The aim is to find the pressure at which the lattice parameter c of LiO (P6_3/mmc) reaches 7.4638 Å, within 0.0090 Å. Calculations with PBEsol in VASP answer this. Runs could be carried out at 0, 1.5, 3, 4.5 and 6 GPa and at no other setting.

A first calculation is made at 0 GPa. It yields 7.5583 Å.

The value obtained so far was too high. It is known that pressure usually shortens the lattice parameters. The next run therefore used 1.5 GPa, on the side this points to. It gave 7.5060 Å.

Following a straight line through the two latest results, the target should lie near 2.7 GPa. The run is made at 3 GPa and yields 7.4584 Å.

The target was 7.4638 Å, and this result lies within the tolerance. The search therefore ends.

The table below lists every run described above, in the order in which it was made.

```
pressure (GPa)   c (Å)
0               7.5583
1.5             7.5060
3               7.4584
```